Which of 8 crystals of space group Amm2 has a density of 9.51 g/cm³, within 0.30 g/cm³? We calculate the density one candidate at a time with PBEsol in Quantum ESPRESSO. We start from the mean atomic mass of each candidate, already available and shown below.

| candidate | mean atomic mass (u) |
|---|---|
| GaIn3AsN3 | 66.39 |
| BaSrTi2O6 | 41.67 |
| Ti3Co2NiSi3 | 44.93 |
| Zr2HfTiN2 | 72.80 |
| Pd5PtSi3 | 90.16 |
| Al4As3N | 43.34 |
| Ta2NbCN2 | 82.47 |
| SnH5CI3N2 | 45.37 |

In earlier results for crystals of space group Amm2, the mean atomic mass and the density mostly rose together, with a higher mean atomic mass matching a higher density. This informs which candidate comes next.

1. The calculation for BaSrTi2O6, the first candidate, yields a density of 5.64 g/cm³.
2. Too low. The next choice is GaIn3AsN3, whose mean atomic mass of 66.39 u is higher, and its result is 6.47 g/cm³.
3. Since the value is below the target, we turn to Ta2NbCN2, with a higher mean atomic mass of 82.47 u. It returns 11.97 g/cm³.
4. The straight line through the last two results reaches the target at a mean atomic mass of about 75.28 u. Next is Zr2HfTiN2, whose mean atomic mass of 72.80 u is nearest, and the result is 8.26 g/cm³.

Status: no match found. The rule guiding the search, together with the results so far, puts the required mean atomic mass between 72.80 u and 82.47 u. None of the candidates not yet computed lies there. Closest result: Zr2HfTiN2, with 8.26 g/cm³.